Of 12 crystals of space group Amm2, which reaches a minimum direct gap of 1.436 eV (tolerance 0.100 eV)? Each candidate is calculated in turn with r2SCAN in VASP 6.6.1. Known volume per atom per candidate, taken from previous calculations:

\begin{tabular}{lr}
\hline
candidate & volume per atom (Å³) \\
\hline
HfSi3C4 & 11.72 \\
Na2PdBr3Cl & 26.86 \\
K6SbPTe8 & 38.63 \\
AlGa2InP4 & 21.57 \\
Hf3TiO8 & 10.69 \\
Al8Sb6AsP & 27.37 \\
KLaHf2O6 & 13.73 \\
ZrSiPb2O6 & 13.44 \\
HfTiAl4O10 & 10.56 \\
K2PtI3Br & 40.13 \\
Ga8As5P3 & 21.76 \\
Li8TiSnO8 & 10.13 \\
\hline
\end{tabular}

Guide for the search: in crystals of space group Amm2, earlier results pair a larger volume per atom mostly with a smaller minimum direct gap. For AlGa2InP4, calculated first, the result is 1.734 eV. The result is too high. The next candidate is Ga8As5P3, with a larger volume per atom of 21.76 Å³. It gives 1.401 eV. This crystal is the one sought. Search complete.